The task is to find which of 10 crystals that contain tin has a band gap of 1.5 eV, within 0.1 eV. We calculate the band gap for one candidate at a time with PBE in CP2K. We did not relax the structures with the same method. They had already been relaxed with PBEsol. Before starting, here is the mean atomic mass of every candidate, taken as known.

| candidate | mean atomic mass (u) |
|---|---|
| In2Au3Pd2Sn3 (P2/m) | 139 |
| BaZrNbSnO6 (F-43m) | 54 |
| Si5Ge3SnC3 (Pm) | 43 |
| MgSnO3 (C2/m) | 38 |
| In2Ni3Sn (P-6m2) | 87 |
| BaFe2SnO6 (R3) | 46 |
| Sn4Se3S5 (Cm) | 73 |
| SiSn3O8 (P2) | 43 |
| Ti2Pt2SnPb (P-4m2) | 135 |
| SiGeSn2O8 (C2) | 39 |

For crystals that contain tin, earlier results suggest that the mean atomic mass and the band gap move in opposite directions: a higher mean atomic mass mostly means a smaller band gap. The choice of candidate follows this rule. First we calculate Si5Ge3SnC3 and get 0.0 eV. Since the result is too low, the next candidate should have a lower mean atomic mass. We take MgSnO3 (38 u) and get 1.5 eV. This is the one we were looking for, found after two runs.